I want to know at which share of Ga replaced by Al the volume per atom of Ga2O3 (R-3c) comes to 8.808 Å³, within 0.060 Å³. To find out, I run PBEsol calculations in Quantum ESPRESSO. For this question, I am limited to 0, 25, 50, 75 and 100 %.

I start with a run at 0 % and obtain 9.689 Å³.
Since I began at an extreme setting and the value was too high, every remaining candidate lies on one side of it. I therefore move to 50 % and obtain 9.072 Å³.
From the last two runs, a straight line suggests about 71 %. I take 75 %, the nearest available setting, which gives 8.803 Å³.
That meets the tolerance, and the search is complete.